At what biaxial strain in the (0001) plane does the minimum direct gap of CuRhO2 (R-3m) come to 1.144 eV, within 0.006 eV? To find out, we ran revTPSS calculations in VASP 6.6.1 at several settings. Structure relaxation was done separately with r2SCAN before the calculations shown here. The settings open to us are -0.8, 0, +0.8 and +1.6 %, and no runs are possible in between.

At 0 %, the first calculation yields 1.186 eV.

The value is too high, and one run cannot show which direction helps, so we add a run at -0.8 %, giving 1.147 eV.

That is close enough to the target of 1.144 eV, and no further runs are needed.